# Candidates for a target band gap among crystals of space group C2/m

The task is to find which of 14 crystals of space group C2/m has a band gap of 5.1 eV, within 0.2 eV. Single-candidate runs with HSE06@PBE in GPAW are used. The calculations used structures previously relaxed with PBEsol.

The mean atomic mass of each candidate is already known:

| candidate | mean atomic mass (u) |
|---|---|
| HfSi3O8 | 32.56 |
| InAsOF5 | 37.59 |
| SnPb4Te5 | 158.55 |
| MoPb2O5 | 73.79 |
| TlBiTeSe | 154.98 |
| Si5Sn | 43.19 |
| Zr2HfSiO8 | 43.08 |
| LiAsSe2 | 59.95 |
| Sr3CdF8 | 43.94 |
| Cs2LiGaH4F2 | 38.45 |
| CdSn2PbS4 | 85.66 |
| Mg3ZnO4 | 25.29 |
| Pb6Te2SeS3 | 139.46 |
| Sr2TaBiO6 | 66.12 |

In earlier results for crystals of space group C2/m, mean atomic mass and band gap mostly move in opposite directions, with a higher mean atomic mass corresponding to a smaller band gap. Candidates are chosen accordingly. TlBiTeSe is taken first. Result: 0.5 eV. Since the result falls short of the target, the search turns to LiAsSe2, whose mean atomic mass is lower, at 59.95 u. Its result is 0.3 eV. With LiAsSe2, the result moved away from the target instead of toward it. The mean atomic mass alone does not decide, and the search is continued. Since the result falls short of the target, the search turns to Mg3ZnO4, whose mean atomic mass is lower, at 25.29 u. Its result is 5.1 eV. This meets the target within the tolerance, and the search among the crystals ends here.